### Volume per atom of ScInN2 (R-3m) as a function of biaxial strain in the (0001) plane

The question here is at which biaxial strain in the (0001) plane the volume per atom of ScInN2 (R-3m) reaches 12.655 Å³, within 0.030 Å³. We answer it with calculations using PBE in VASP. Calculations are available only at the following settings: -1, 0, +1 and +2 %.

The first run, at 0 %, gives 12.275 Å³.

We know that stretching a crystal usually gives it more volume. With the value too low, the next run uses +1 % and gives 12.460 Å³.

A straight line through the last two runs reaches the target at about +2.1 %. The nearest setting available is +2 %, which gives 12.645 Å³.

The result lies within the tolerance, and no further runs are needed.

The following table gathers the runs discussed above and keeps the order in which they were made.

```
strain (%)  volume per atom (Å³)
0                         12.275
1                         12.460
2                         12.645
```